I want to know at what share of Mn replaced by W the mean nearest-neighbour distance of MnB2 (R-3m) comes to 1.9122 Å, within 0.0030 Å, and I determine this from SevenNet-l3i5 calculations run in SevenNet. I can run the calculation at 0, 50, 75 and 100 % and at no other setting.

My first setting was 0 %, which gives 1.8794 Å.

I began at one end of the available settings. The value was too low, so the only settings left to try were on one side, and I continued with 75 %. It gave 1.9110 Å. This value is acceptable, and I stopped the search.